We determine the biaxial strain in the (0001) plane at which Ga2TeSe (P6_3mc) attains a density of 5.021 g/cm³ to within 0.020 g/cm³, using r2SCAN+rVV10 in the unnamed code. Only the settings -3, -1.5, 0, +1.5 and +3 % are admissible for the calculations.

The search begins at 0 %, with a result of 5.226 g/cm³.
+3 % is chosen next because the value is too high and stretching a crystal usually lowers its density. This run gives 5.017 g/cm³.
This value falls inside the tolerance, which concludes the search.
Between the runs, the exact value of 5.021 g/cm³ corresponds to about +2.94 %.